## Selecting from crystals of four elements by bulk modulus

Exercise: which of 9 crystals of four elements has a bulk modulus of 182.3 GPa, within 6.0 GPa? The bulk modulus is calculated one candidate at a time with PBE in VASP 6.6.1.

The mean nearest-neighbour distance of each candidate is known from earlier calculations and is listed below.

```
candidate   structure  mean nearest-neighbour distance (Å)
CsRbTiCl6       F-43m                                2.659
Mg3Zn2CdO6       P3m1                                2.010
Ba2ScTaO6      P4/mmm                                2.190
MgIn2SbP       P6_3mc                                2.786
InAgPCl          P3m1                                2.497
AlGa2InO6       P-3m1                                1.984
ZnCd4TeSe4        R3m                                2.644
Si2GeSnO8        Pmmm                                1.858
Sc2AlGaN4          Pm                                1.970
```

The choice is guided by a trend seen in earlier results for crystals of four elements: a larger mean nearest-neighbour distance mostly comes with a lower bulk modulus. The first candidate is InAgPCl. Its bulk modulus comes out as 42.0 GPa. The result is below target, so a smaller mean nearest-neighbour distance is called for. Si2GeSnO8 has 1.858 Å and comes out at 220.3 GPa. A straight line through the last two results puts the target at a mean nearest-neighbour distance of about 1.994 Å. Of the remaining candidates, AlGa2InO6 comes nearest (1.984 Å). It gives 180.2 GPa. Since this agrees with the target 182.3 GPa, the crystal sought has been found.